## Tuning of NiCu2PbS4 (I-4) toward a target transverse strain by means of the strain along [001] under uniaxial stress

For NiCu2PbS4 (I-4), the strain along [001] under uniaxial stress is sought at which a transverse strain of -0.40 % is obtained, with a tolerance of 0.07 %. All runs were carried out with PBEsol in VASP. Runs can be carried out at -1.6, -0.8, +0.8 and +1.6 % and at no other settings.

At -1.6 %, a value of 0.77 % is obtained. The last value was found to be too high. This points to the side of +0.8 %, because a crystal that is stretched in one direction usually shrinks across it, and a value of -0.28 % was obtained with that setting. The previous step went in the right direction but not far enough. The next calculation is therefore performed further on, at +1.6 %, and gives -0.62 %. The target of -0.40 % lies between the results for +0.8 % and +1.6 %, which are neighbouring settings, but neither result is within the tolerance. The closest is +0.8 %, with -0.28 %. Linear interpolation between the two results reaches the target at about +1.08 %.